Among 12 crystals that contain silicon, I searched for one whose shear modulus equals 65.9 GPa to within 3.0 GPa, using GFN1-xTB calculations in tblite 0.8.0, one candidate at a time.

From earlier calculations, I have the following values of volume per atom for the candidates.

\begin{tabular}{lrr}
\hline
candidate & structure & volume per atom (Å³) \\
\hline
Si5Ge4PbC2 & Cm & 19.61 \\
Si4Ge2PbC3 & I-4m2 & 16.28 \\
Si4Ge7Sn & P3m1 & 24.12 \\
Si2GeC & P-4m2 & 16.31 \\
Si2PbN4 & P2\_1/m & 13.73 \\
TiSi4C5 & R3m & 11.27 \\
Si3Ge & Fmm2 & 23.70 \\
Si2Ge3C5 & Cm & 12.14 \\
Si2Ge5Sn2Pb & C2 & 26.45 \\
Si3Sn & R3m & 24.12 \\
Si5Sn & P2\_1/m & 23.34 \\
SiGe5C2 & P-42m & 18.10 \\
\hline
\end{tabular}

Earlier results for crystals that contain silicon show that those with a larger volume per atom mostly have a lower shear modulus. I used this to guide the choice of the next candidate. Starting with Si4Ge7Sn, I obtain 26.5 GPa. Since the result falls short of the target, the next candidate has a smaller volume per atom. I took Si2GeC (16.31 Å³) and obtained 65.8 GPa. This crystal is therefore the one I was looking for.